The shear strain between [110] and [001] at which AlB3N4 (P-43m) reaches a target band gap

The task: find the shear strain between [110] and [001] at which AlB3N4 (P-43m) has a band gap of 4.92 eV, to within 0.01 eV. We compute with G0W0@PBE in VASP 6.6.1. Before these calculations, PBEsol relaxes the crystal structures. The set of possible settings consists of 0, +1.12, +2.25 and +3.38 % and nothing in between.

We begin with +1.12 %. The result is 5.06 eV. The result lies above the target. To find the direction, we run at 0 %, which yields 5.12 eV.

A linear estimate puts the target at about +3.7 %. The closest available setting is +3.38 %, which yields 4.92 eV. We accept this result, since it falls within the tolerance around the target 4.92 eV. The search ends after three runs.

The table lists every run described above, in the order in which we make them.

| strain (%) | band gap (eV) |
|---|---|
| 1.12 | 5.06 |
| 0 | 5.12 |
| 3.38 | 4.92 |